Our target is a minimum direct gap of 2.390 eV, within 0.100 eV, among 16 crystals that contain indium. Candidates are calculated one at a time with r2SCAN+rVV10 in VASP 6.6.1. Structural relaxation was carried out separately, with PBE, ahead of these calculations.

Below, the candidates are listed together with their known mean atomic mass.

```
candidate	mean atomic mass (u)
Al2GaInN4 (R3m)	37
ScInSe3 (Cm)	79
ScInO3 (Cm)	42
InSbTeS2 (Imm2)	86
GaInCu2O4 (P-3m1)	47
CeIn2PbO6 (R32)	67
AlInO3 (R3m)	38
Y2ScInN4 (C2/m)	49
ScInS3 (Cm)	51
Al3InP4 (Amm2)	40
GaIn2As2P (I-4m2)	80
Al3Ga2InN6 (Cm)	35
ScInO3 (P6_3/mmc)	42
ScAl6InN8 (R-3m)	27
YIn2N3 (P-3m1)	60
In2O3 (P6/mmm)	56
```

Earlier results for crystals that contain indium show that those with a higher mean atomic mass mostly have a smaller minimum direct gap, and we use this to guide the choice among them.

1. For GaIn2As2P, the first candidate, we obtain 0.261 eV.
2. The value lies below the target, so we move to Al2GaInN4, whose lower mean atomic mass of 37 u should help. It gives 1.292 eV.
3. The result falls short of the target, which points to a lower mean atomic mass. We therefore take ScAl6InN8 (27 u) and obtain 2.643 eV.
4. Following a straight line through the previous two results, the target lies at a mean atomic mass of about 29 u. We therefore take Al3Ga2InN6, whose mean atomic mass of 35 u is closest among the rest, and obtain 2.380 eV.

That result lies within the tolerance, which makes this crystal the one sought. The search took four runs in total.